Goal: the biaxial strain in the (0001) plane at which ZrHf5N6 (P-6m2) has a density of 13.374 g/cm³, within 0.030 g/cm³. Calculations with PET-MAD-S 1.6 in UPET. Only -3, -2, -1 and 0 % are available as settings.

Beginning at 0 %: 12.741 g/cm³. The value is too low. Since stretching a crystal usually lowers its density, the next setting is -1 %, which gives 12.955 g/cm³. A straight line through the last two runs reaches the target near -3.0 %. The nearest available setting is -3 %, which gives 13.389 g/cm³. This meets the target: -3 %, with 13.389 g/cm³, after three runs.

Below is every run from this text, in run order.

```
strain (%)  density (g/cm³)
0                    12.741
-1                   12.955
-3                   13.389
```